The workflow varies the biaxial strain in the (001) plane for ZrHfO4 (I-4m2). It stops when the calculated density is within 0.010 g/cm³ of 6.565 g/cm³. All runs use PET-MAD-S 1.6 in UPET. Runs are possible only at the following settings: -1.5, 0, +1.5 and +3 %.

At 0 %, the first run gives 6.497 g/cm³. The current value is too low. It is known that stretching a crystal usually lowers its density. The search therefore moves to -1.5 %, which gives 6.566 g/cm³. The result is close enough to the target. The search finishes after two runs.